# What biaxial strain in the (100) plane gives Mg2GeSnO6 (Cm) the mean nearest-neighbour distance we want?

The question here is which biaxial strain in the (100) plane brings the mean nearest-neighbour distance of Mg2GeSnO6 (Cm) to 1.8830 Å, within 0.0007 Å. We answer it with MACE-MPA-0 calculations in MACE 0.3.16. The choice is limited to the settings that can actually be calculated, namely -1.6, -0.8, 0, +0.8 and +1.6 %.

To begin with, a run at 0 % gives 1.8863 Å.

Physics gives a clear hint here, since stretching a crystal usually moves its atoms apart. As the value so far is too high, the next step is −1.6 %, which yields 1.8795 Å.

A linear estimate from the last two runs points to about −0.78 %. The nearest setting we can use is −0.8 %, and it gives 1.8827 Å.

That is close enough, and the search ends.